**Screening crystals of four elements for a specified longitudinal speed of sound**

Candidates: 15 crystals of four elements. Target: a longitudinal speed of sound of 7.41 km/s, within 0.20 km/s. Method r2SCAN, code unnamed, one candidate per run.

The table below lists the mean atomic mass already known for each candidate.

| candidate | structure | mean atomic mass (u) |
|---|---|---|
| TiNbRuMo | F-43m | 84 |
| MgGa2Te3Se | P1 | 89 |
| Ca2AlRuO6 | Fm-3m | 30 |
| GaInAsN | I2_12_12_1 | 68 |
| Hf2TiC2N | P3m1 | 74 |
| AlGaIn2O6 | P-6m2 | 42 |
| YSc2In2N5 | Imm2 | 48 |
| Zr2HfTiN4 | I-4m2 | 58 |
| Ag2HgSiTe4 | I-42m | 119 |
| LaLuAl2O6 | P-3m1 | 46 |
| TaWMoP3 | P3m1 | 92 |
| Zr4NiPd3Sn4 | P-43m | 101 |
| AlGaIn2O6 | R3 | 42 |
| PdPt3Te3Se5 | R3 | 122 |
| Sc4PdPt3Sb4 | P-43m | 113 |

Trend from earlier results, limited to crystals of four elements: higher mean atomic mass, mostly lower longitudinal speed of sound. Candidates are picked accordingly.

The first candidate is Hf2TiC2N, with a calculated longitudinal speed of sound of 6.96 km/s.

To bring the value up, GaInAsN is taken next, with a lower mean atomic mass of 68 u. It gives 5.10 km/s.

The result for GaInAsN moved away from the target, against the rule of thumb. Mean atomic mass alone does not decide the outcome. The search continues. Since the value is below the target, a candidate with a lower mean atomic mass follows: Ca2AlRuO6, at 30 u. Result: 8.55 km/s.

Too high. The next choice is YSc2In2N5, whose mean atomic mass is higher at 48 u. It yields 7.39 km/s.

This is the crystal that was looked for, after four runs.